To find the biaxial strain in the (010) plane that gives Si (C2/m) a band gap of 0.47 eV (within 0.02 eV), we ran a series of LDA calculations in CP2K. Keep in mind that the calculations are available at 0, +1.2, +2.4 and +3.6 % and at no other settings.

Starting at +1.2 %, we obtain 0.32 eV.

The value is below the target. With only one point we cannot tell the direction, so we try +3.6 %, which gives 0.57 eV.

From a linear estimate through the last two points, the target should be reached at roughly +2.6 %. Running at the nearest setting, +2.4 %, gives 0.48 eV.

This is acceptably close to the target of 0.47 eV, so the search is complete.